Using UPET and PET-OMat-S+D3(BJ), we search for the strain along [1-100] under uniaxial stress at which Bi2Te2Se (R3m) reaches a uniaxial stress of -0.441 GPa within 0.050 GPa. Calculations are available only at the following settings: -1.6, -0.8, +0.8 and +1.6 %.

At -0.8 %, the first result is -0.287 GPa. Physics tells us that more stretching needs more tensile stress. With the current value too high, the search moves to -1.6 %, which gives -0.552 GPa. No setting meets the target of -0.441 GPa. Its value falls between the results for -1.6 % and -0.8 %, which are neighbours, but both miss it. Of the two, -1.6 % comes closest at -0.552 GPa, and linear interpolation places the target at about -1.26 %.